# The volume per atom across crystals that contain cadmium: finding a match to a target

Among 10 crystals that contain cadmium, we look for one with a volume per atom of 36.8 Å³, within 0.6 Å³. Each candidate is calculated in turn, using rVV10 in the unnamed plane-wave code. The candidates and their known mean atomic masses are as follows.

```
candidate   structure  mean atomic mass (u)
MgCd3Sn2S6       P4mm                 65.94
CdI2             R-3m                122.07
CdPbO2         P4/mmm                 87.90
ZnCd3O4          I4mm                 58.33
Cd3SnTeSe3       P4mm                102.56
ZnCdC2N4        P-3m1                 32.23
CdH6C2         P2_1/c                 15.83
CdAgSb3          I4mm                117.11
Cd2SeS           Amm2                 83.96
ZnCdO2           P4mm                 52.45
```

Earlier results for crystals that contain cadmium show that those with a higher mean atomic mass mostly have a larger volume per atom. This guides the choice of the next candidate.

Our first choice is CdAgSb3. Its volume per atom is 27.2 Å³. Since this falls short, we choose a candidate with a higher mean atomic mass, namely CdI2 (122.07 u). Its result is 36.5 Å³. So this crystal is the answer, matching 36.8 Å³ closely enough.